### Finding the biaxial strain in the (0001) plane that sets the in-plane stress of ScGaN2 (R-3m)

Goal: the biaxial strain in the (0001) plane where ScGaN2 (R-3m)'s in-plane stress comes to 2.7 GPa, within 0.5 GPa. Calculations are done with PBE in VASP 6.6.1. Runs are possible only at -1, -0.5, +0.5 and +1 %.

First run: -0.5 %. Result: -2.5 GPa. At this point the value is too low. The next setting follows from a known fact: more stretching needs more tensile stress. So we take +1 %. This gives 4.6 GPa. Draw a straight line through the last two results. It meets the target near +0.60 %. So the next run is at +0.5 %, which gives 2.4 GPa. The result is close enough to 2.7 GPa. The search ends after three runs.